Which of these 10 crystals of space group P4/mmm that contain fluorine has a density of 4.729 g/cm³, within 0.100 g/cm³? To find out, I calculate the density for one candidate at a time with PBEsol in GPAW 26.7.0.

Here are the candidates with their mean atomic masses, which are known in advance:

```
candidate,mean atomic mass (u)
NbO2F,36
Sn3PbF12,49
TaTeF2,87
SrZnF4,38
VTeF2,54
RbKHg2F6,64
ScH2F,16
CsRbPb2F6,75
TiCoF6,28
Sr2SbF,79
```

Earlier results for crystals of space group P4/mmm that contain fluorine show that those with a higher mean atomic mass mostly have a higher density, so I used that to guide the choice. The first candidate was Sn3PbF12, with a density of 3.874 g/cm³. That is too low, so the next candidate has a higher mean atomic mass: RbKHg2F6, with 64 u. It gave 5.702 g/cm³. From the two latest results, a straight line suggests a mean atomic mass of roughly 56 u. Among the remaining candidates, VTeF2 is closest with 54 u. Its result was 4.666 g/cm³. That matches the target of 4.729 g/cm³ within the tolerance, so this is the crystal I was looking for. It took three runs to find it.